# Which biaxial strain in the (100) plane gives AlGa3In2P6 (Cm) the density we want?

At which biaxial strain in the (100) plane does the density of AlGa3In2P6 (Cm) reach 4.086 g/cm³, within 0.007 g/cm³? I answer this with PBEsol calculations in VASP 6.6.1. I can only run the calculations at -0.8, 0, +0.8 and +1.6 %, so the answer must be picked from these settings.

I start at +1.6 % and get 4.043 g/cm³. With the value too low, I look at what we know: stretching a crystal usually lowers its density. This points me to 0 %, and that run gives 4.131 g/cm³. I fit a straight line to the last two runs and read off about +0.82 %. The run at +0.8 %, the nearest available setting, gives 4.087 g/cm³. With 4.087 g/cm³ at +0.8 %, I have reached 4.086 g/cm³ within the tolerance, after three runs.